For Ga3AlAs4 (P3m1), the question is which strain along [0001] under uniaxial stress gives a volume per atom of 22.447 Å³, with a tolerance of 0.040 Å³. The runs use LDA in VASP 6.6.1. Calculations are available only at 0, +1.2, +2.4 and +3.6 %.

The search begins at 0 %, which gives 22.196 Å³. So far the value is too low. It is known that stretching a crystal usually gives it more volume, and this points to +1.2 % as the next setting. The calculation there gives 22.371 Å³. Going further in the same direction, the next run is at +2.4 %, which gives 22.551 Å³. The search ends without a match. Between +1.2 % and +2.4 %, two adjacent settings, the result crosses the target of 22.447 Å³, although neither comes within the tolerance. Of the two, +1.2 % comes closest with 22.371 Å³. Interpolating linearly gives a setting of about +1.7 %.

Each of the runs described so far appears in the table below, in the order in which it was carried out.

| strain (%) | volume per atom (Å³) |
|---|---|
| 0 | 22.196 |
| 1.2 | 22.371 |
| 2.4 | 22.551 |